At which biaxial strain in the (0001) plane does the volume per atom of Ti (hcp) reach 17.306 Å³, to within 0.060 Å³? Calculations with PET-OMat-S in UPET 0.3.1 are used to find out. A run may be requested at -1.5, 0, +1.5 and +3 %, but not at any other setting.

Starting at +3 %, we obtain 18.080 Å³. As things stand the result is too high. We know that stretching a crystal usually gives it more volume, and this points towards +1.5 %. That setting gives 17.680 Å³. The last two points, joined by a straight line, reach the target at about +0.1 %. The closest available setting, 0 %, gives 17.329 Å³. The value lies inside the tolerance, so the search finishes with three runs.